Determination of the pressure at which Nb (bcc) attains a prescribed lattice parameter a

Calculations with EAM, performed with LAMMPS, are used to establish at which pressure the lattice parameter a of Nb (bcc) comes to 3.282 Å within 0.002 Å. The settings open to calculation are restricted to 0, 2, 4 and 6 GPa.

A first calculation is made at 0 GPa, giving 3.308 Å. Because the current result is too high and pressure usually shortens the lattice parameters, the search proceeds to 4 GPa. The value found there is 3.282 Å. The deviation from the target of 3.282 Å is within the tolerance, so the search stops here, after two runs in all.